**Sifting through crystals that contain indium in pursuit of a given effective hole mass**

Which of 10 crystals that contain indium has an effective hole mass of 0.225 mₑ, to within 0.050 mₑ? To find out, the effective hole mass is calculated for one candidate at a time with HSE06 in VASP.

The table that follows sets out the minimum direct gap for each candidate, taken from earlier calculations.

```
candidate    structure  minimum direct gap (eV)
In2Ge2O7          C2/m                      3.9
InAlN2            P3m1                      2.2
InAsF6             R-3                      5.2
AlIn6Sb7            R3                      0.6
CaInAsO         P6_3mc                      1.6
Ga3InSb4         P-43m                      0.4
In3Ru         P4_2/mnm                      1.1
NaInS2           I-42d                      3.1
InAg2BS4           I-4                      2.4
In2Ag2TeSe3         C2                      1.0
```

Among crystals that contain indium, a larger minimum direct gap has usually gone hand in hand with a larger effective hole mass. That pattern steers the search. For InAlN2, the first crystal calculated, the effective hole mass is 0.561 mₑ. That is too high, so the next candidate should have a smaller minimum direct gap: CaInAsO, with 1.6 eV. It gives 0.238 mₑ. This is the crystal being sought, so the search ends here.